## Which of the crystals that contain nitrogen has the wanted minimum direct gap

I searched 15 crystals that contain nitrogen for a minimum direct gap of 2.10 eV, allowing 0.10 eV either way, calculating one candidate at a time with AM05 in SIESTA 5.4.2. The geometries were relaxed with PBEsol in a separate step before I ran these calculations. For all candidates the mean atomic mass was known beforehand, as listed here.

<table>
<tr><th>candidate</th><th>mean atomic mass (u)</th></tr>
<tr><td>ScAl2GaN4 (Cm)</td><td>28.08</td></tr>
<tr><td>GeSn2N4 (P2_1/m)</td><td>52.30</td></tr>
<tr><td>Y2GaN3 (P3m1)</td><td>48.26</td></tr>
<tr><td>Ge3N4 (Fd-3m)</td><td>39.13</td></tr>
<tr><td>Ga3In2N5 (R-3m)</td><td>50.88</td></tr>
<tr><td>AlGa2N3 (Cm)</td><td>34.74</td></tr>
<tr><td>YScAlN3 (Imm2)</td><td>33.81</td></tr>
<tr><td>SiGe5N8 (R-3m)</td><td>35.95</td></tr>
<tr><td>Y4Sc3InN8 (P2/m)</td><td>44.84</td></tr>
<tr><td>ScGaN2 (Pmn2_1)</td><td>35.67</td></tr>
<tr><td>Sc2InN3 (I4/mmm)</td><td>41.13</td></tr>
<tr><td>B3AsN2 (I-4m2)</td><td>22.56</td></tr>
<tr><td>GaAl3N4 (P3m1)</td><td>25.84</td></tr>
<tr><td>Sc5GaN6 (P-6m2)</td><td>31.55</td></tr>
<tr><td>Zr3Si3N8 (R3)</td><td>33.57</td></tr>
</table>

The choice of candidates follows earlier results for crystals that contain nitrogen: there, those whose mean atomic mass is higher mostly have a minimum direct gap that is smaller.

For the first candidate, ScAl2GaN4, I obtained 3.33 eV.

The result was above the target, so the next run was SiGe5N8, with its higher mean atomic mass of 35.95 u. It gave 2.11 eV.

This crystal is the one I was looking for, so the search ends here.